### On the dependence of the minimum direct gap of Pb3SeS2 (I4/mmm) on biaxial strain in the (001) plane

Calculations with PBEsol, run in FLEUR, are used to locate the biaxial strain in the (001) plane at which the minimum direct gap of Pb3SeS2 (I4/mmm) comes to 0.382 eV, with a tolerance of 0.006 eV. Relaxation of the crystal structures had been carried out with PBE before the present calculations. Calculations are available at 0, +0.8, +1.6 and +2.4 % and at no other settings.

At 0 %, the starting point, the result is 0.340 eV.

Since the first run sat at a limit of the range and undershot, the remaining candidates all lie on one side. Of these, +0.8 % comes next, with a result of 0.384 eV. The target of 0.382 eV is thereby met within the tolerance, after two runs in all.